Here the aim is to adjust the biaxial strain in the (010) plane until the mean nearest-neighbour distance of HfVO4 (Pc) comes within 0.0006 Å of 1.9399 Å. Each run is a calculation with SevenNet-0 in SevenNet 0.13.0. In the present case, a calculation can be run at -1.5, -0.75, 0, +0.75 and +1.5 % only.

We begin at 0 % and obtain 1.9385 Å. The value so far is too low. We know that stretching a crystal usually moves its atoms apart, so the next setting to try is +1.5 %. It gives 1.9433 Å. The last two runs define a straight line, which crosses the target at approximately +0.44 %. At the nearest available setting, +0.75 %, we obtain 1.9416 Å. At this stage we have tried the neighbouring settings 0 % and +0.75 %. The target of 1.9399 Å lies between their results, but neither falls within the tolerance, so the search stops here. The nearest result belongs to 0 % and equals 1.9385 Å. A linear estimate places the target at roughly +0.34 %.